Screening crystals of space group I-4 by reflectance at 589 nm

The search covers 11 crystals of space group I-4 and seeks a reflectance at 589 nm of 25 %, within 1 %. Each step is one PBEsol calculation in GPAW.

Each candidate's band gap, as found in earlier calculations, is given in the table.

<table>
<tr><th>candidate</th><th>band gap (eV)</th></tr>
<tr><td>NaAlAgBS4</td><td>2.23</td></tr>
<tr><td>Sc2CuAgS4</td><td>1.29</td></tr>
<tr><td>AlAg2BS4</td><td>2.00</td></tr>
<tr><td>AlGaAu2Se4</td><td>0.00</td></tr>
<tr><td>Cu2HgSnS4</td><td>0.00</td></tr>
<tr><td>Cu2HgSnSe4</td><td>0.00</td></tr>
<tr><td>GeSnO4</td><td>2.80</td></tr>
<tr><td>GeCO4</td><td>4.42</td></tr>
<tr><td>Cu2HgSnTe4</td><td>0.00</td></tr>
<tr><td>MgCuAgSiSe4</td><td>0.65</td></tr>
<tr><td>ZrZnCuAgSe4</td><td>0.82</td></tr>
</table>

In earlier results for crystals of space group I-4, band gaps and reflectances at 589 nm mostly move in opposite directions. A larger band gap thus suggests a lower reflectance at 589 nm.

For GeCO4, the first candidate, the reflectance at 589 nm is 9 %.

Too low, so next a crystal with a smaller band gap: AlAg2BS4, at 2.00 eV. It gives 25 %.

That is the crystal we were looking for, found after two runs.